The target is a minimum direct gap of 5.53 eV for LaYAl2O6 (I-42m), to within 0.01 eV. The setting varied is biaxial strain in the (001) plane, and each run uses HSE06@PBE in GPAW. The geometries used here come from an earlier relaxation with PBEsol. Calculations are available only at the following settings: 0, +0.8, +1.6 and +2.4 %.

The first run, at +1.6 %, gives 5.59 eV. The result exceeds the target. To find the direction, a second run follows at +2.4 % and yields 5.65 eV. A straight line through the last two runs reaches the target at about +0.80 %. The nearest available setting is +0.8 %, which gives 5.53 eV. The search is complete after three runs, since the result lies within the tolerance.